Our task is to find the pressure at which Sn (bcc) has a volume per atom of 25.553 Å³, within 0.090 Å³. We shall do this by running r2SCAN calculations in VASP 6.6.1. You cannot pick any setting you like, though. A run can be carried out at 0, 1.5, 3 and 4.5 GPa only.

The first run, at 0 GPa, gives 26.868 Å³.

At the moment the value is too high. It helps to recall that pressure lowers the volume per atom. Following this, we choose 3 GPa, and the result is 25.509 Å³. This is within the tolerance, so the search ends here.